I wanted to find which of 14 crystals of space group I-4m2 has a maximum zone-centre phonon frequency without LO shift of 590 cm⁻¹, within 20 cm⁻¹, calculating the maximum zone-centre phonon frequency without LO shift for one candidate at a time with PET-OMat-S in UPET. The table below gives the mean nearest-neighbour distance of each candidate, taken from earlier calculations.

```
candidate    mean nearest-neighbour distance (Å)
MgZn2Hg2Te5                                2.763
InGe                                       2.870
TiCu2Ag                                    2.706
Mo3Ge5Sn2                                  2.547
Al3PN2                                     2.012
HfTiS4                                     2.446
Mn3SeS2                                    2.469
YSc2GaN4                                   2.246
NbAl2Ru                                    2.790
LuMnCoSi2                                  2.447
NbAl2Co                                    2.727
Ti4CS                                      2.151
Hf2SiSnO8                                  1.851
CoPdB2                                     1.989
```

To choose among the candidates, I rely on earlier results for crystals of space group I-4m2, which show that those with a larger mean nearest-neighbour distance mostly have a lower maximum zone-centre phonon frequency without LO shift.

1. My first calculation was for NbAl2Ru. It gave 348 cm⁻¹.
2. Since the value falls short of the target, I took HfTiS4, whose mean nearest-neighbour distance is smaller at 2.446 Å. The result was 342 cm⁻¹.
3. Contrary to the rule of thumb, HfTiS4 lies further from the target. The mean nearest-neighbour distance is evidently not all that counts, and I went on with further candidates. To bring the value up, I picked CoPdB2, with a smaller mean nearest-neighbour distance (1.989 Å), and got 711 cm⁻¹.
4. A straight line through the last two results puts the target at a mean nearest-neighbour distance of about 2.139 Å. Of the remaining candidates, Ti4CS comes nearest (2.151 Å), and it gave 663 cm⁻¹.
5. Since the value exceeds the target, I took YSc2GaN4, whose mean nearest-neighbour distance is larger at 2.246 Å. The result was 577 cm⁻¹.

This is the crystal the search was meant to find, and no further candidates need checking.